Searching among crystals that contain zirconium for a target formation energy

This search goes through 8 crystals that contain zirconium looking for a formation energy of -1.73 eV/atom (tolerance 0.10 eV/atom). Each candidate is calculated on its own, using PBE in CP2K.

The candidates with their known mean atomic mass:

```
candidate            mean atomic mass (u)
Ba3Zr2SnO9 (P-3m1)                   57.1
Ba3Zr2TiO9 (P-3m1)                   52.4
ZrHf2Ti2N5 (I4/mmm)                  61.4
Zr2HfNbO8 (P-4m2)                    48.5
ZrTaGe2 (Immm)                      104.4
ZrHfO4 (Pc)                          55.6
ZrCo5IrGe6 (Cmm2)                    78.0
Zr2Ta2SiC3 (R3m)                     76.1
```

In earlier results for crystals that contain zirconium, those with a higher mean atomic mass mostly showed a higher formation energy. So we lean on the mean atomic mass when choosing.

The first run is Zr2Ta2SiC3, giving -0.72 eV/atom. Since the value exceeds the target, the next candidate is ZrHf2Ti2N5, whose mean atomic mass is lower at 61.4 u. Its result is -1.76 eV/atom. This one fits -1.73 eV/atom within the tolerance, so the search ends here after two runs.